Here the question was which of 11 crystals that contain aluminium reaches a Young's modulus of 102.8 GPa, to within 8.0 GPa. The candidates were done one after another with PET-OMat-S in UPET 0.3.1.

Earlier calculations give the formation energy for every candidate, listed here:

```
candidate      structure  formation energy (eV/atom)
Al2GaTlSb4         P-4m2                       −0.06
Sc3AlCu2          P4/mmm                       −0.34
AlGa3Sb2As2           Pm                       −0.25
AlGaIn2Sb2As2       Pmm2                       −0.19
Sc3AlGaN5             Cm                       −1.38
Al8PtRh2Ru          C2/m                       −0.65
Ti2Al2Cu             R3m                       −0.07
AlCu2Sn3            Fmm2                        0.04
Al8Sn3C3            C2/m                        0.22
Ta2Al3Ru3           Pmmm                       −0.44
Ta4AlInC2          P-6m2                       −0.49
```

For crystals that contain aluminium, earlier results suggest a trend: the formation energy and the Young's modulus tend to move in opposite directions, so those with a higher formation energy mostly have a lower Young's modulus. This guides which one to pick.

I started with AlGa3Sb2As2, which gives 82.2 GPa.

The value is too low. Going to a lower formation energy leads to Sc3AlCu2 at −0.34 eV/atom, which gives 103.6 GPa.

This is close enough to the target of 102.8 GPa, so the search ends here, after two runs.